**Control of the in-plane stress of Co3Cu (I4/mmm) by biaxial strain in the (110) plane**

This search seeks the biaxial strain in the (110) plane at which the in-plane stress of Co3Cu (I4/mmm) equals -6.53 GPa within 0.60 GPa, computed with PBEsol in GPAW. The accessible settings are restricted to -1.6, -0.8, +0.8 and +1.6 %.

The run at -0.8 % returns -3.16 GPa. Because more stretching needs more tensile stress, a value that is too high points to -1.6 %. It gives -6.48 GPa. This meets the target of -6.53 GPa within tolerance, ending the search after two runs.